The task is to find the strain along [100] under uniaxial stress at which Al2GaN3 (Immm) has a volume per atom of 8.756 Å³, to within 0.007 Å³, using calculations with PBEsol in VASP. The calculations in this exercise can only be run at the following settings: -0.8, 0, +0.8 and +1.6 %.

As a starting point we take −0.8 %, and the result is 8.625 Å³. Our current result is too low, and we know that stretching a crystal usually gives it more volume. This tells us which side of the range to search, and the next run, with 0 %, gives 8.669 Å³.

The linear estimate based on the last two runs is about +1.58 %. Since +1.6 % is the nearest setting we have, we run there and find 8.760 Å³. This lies within the tolerance of the target, so the search ends here.

The following table gathers the runs just described, keeping the order in which they were done.

| strain (%) | volume per atom (Å³) |
|---|---|
| −0.8 | 8.625 |
| 0 | 8.669 |
| 1.6 | 8.760 |